# Finding the pressure that gives HfSnO3 (cubic perovskite) a chosen volume per atom

At what pressure does the volume per atom of HfSnO3 (cubic perovskite) come to 13.484 Å³, give or take 0.040 Å³? This search answers the question with PBEsol calculations run in VASP. Runs are available at 0, 3, 6 and 12 GPa and at no other settings.

A first calculation at 0 GPa returns 13.726 Å³. The value obtained so far is too high. Since pressure lowers the volume per atom, the next run uses 3 GPa, which gives 13.509 Å³. With this result inside the tolerance, we stop after two runs.